One candidate at a time, the density of 11 crystals of space group P4/mmm that contain silicon is calculated with LDA in SIESTA 5.4.2 until one comes to 6.01 g/cm³ within 0.20 g/cm³. Listed below is the mean atomic mass of each candidate, known beforehand.

```
candidate,mean atomic mass (u)
Ni3IrSi8,49.41
Pd4SiGe,87.73
NiRuSi4,45.35
CoWSi2,74.74
NiIrSi4,60.54
TiNbSi2,49.24
Co2NiRuSi8,41.86
Co2PdRuSi8,45.84
Co2PtRuSi8,53.22
Ni3RuSi8,41.82
NbMoSi4,50.20
```

For crystals of space group P4/mmm that contain silicon, earlier data link a higher mean atomic mass to a higher density in most cases, and this steers the selection.

1. Starting with TiNbSi2, the calculated density is 5.12 g/cm³.
2. Below target. Next is Co2PtRuSi8, whose mean atomic mass is higher, at 53.22 u. It returns 6.45 g/cm³.
3. A linear estimate from the last two results places the target near a mean atomic mass of 51.90 u. The closest remaining candidate is NbMoSi4, at 50.20 u, which gives 6.10 g/cm³.

That matches the target of 6.01 g/cm³ within the tolerance, so this is the crystal looked for, found after three runs.